### Share of K replaced by Na as a control on the Young's modulus of KH (rock salt)

The task is to find the share of K replaced by Na at which KH (rock salt) has a Young's modulus of 28 GPa, to within 1 GPa. The calculations use r2SCAN+D3(BJ) in GPAW. The calculations can be set up for the following settings and no others: 0, 25, 50, 75 and 100 %.

At 50 %, the first calculation yields 36 GPa. Since the value is too high and the direction is unknown, we try 75 %. This gives 43 GPa. The last two runs define a line that meets the target near 21 %. Running at 25 %, the nearest setting, gives 32 GPa. A straight line through the last two runs reaches the target at about 7 %. The nearest available setting is 0 %, which gives 28 GPa. The result lies within the tolerance, and the target of 28 GPa is met after four runs.